# In2O3 (Pbcn): adjusting share of In replaced by Ga to reach a given mean nearest-neighbour distance

The question is which share of In replaced by Ga gives In2O3 (Pbcn) a mean nearest-neighbour distance of 1.98 Å, allowing a deviation of 0.01 Å. I answer it with SevenNet 0.13.0, at the SevenNet-0 level. I can only run calculations at the following settings: 0, 37.5, 50, 75 and 100 %.

At 37.5 % the result is 2.04 Å. This lies too high, but from one point I cannot tell which way the setting should move. A second run at 0 % gives 2.17 Å. On a straight line through the last two runs the target lies at about 55 %, so I go to 50 %, the nearest setting on offer. It gives 2.02 Å. From the last two runs, a straight line points to about 63 %. At 75 %, the nearest available setting, the result is 1.99 Å. With this value inside the tolerance, the search is complete after four runs.